For MnFeNi3Pd3 (P4mm), the biaxial strain in the (001) plane is varied until the density is 9.556 g/cm³ within 0.005 g/cm³. Each run is a MACE-MPA-0 calculation in MACE. The settings open to us are limited to -1.5, -1, -0.5 and 0 %.

Run one is at 0 % and gives 9.484 g/cm³. Stretching a crystal usually lowers its density. With the current value too low, that points to -1 %, which gives 9.553 g/cm³. Target reached within the tolerance after two runs, so no further runs are needed.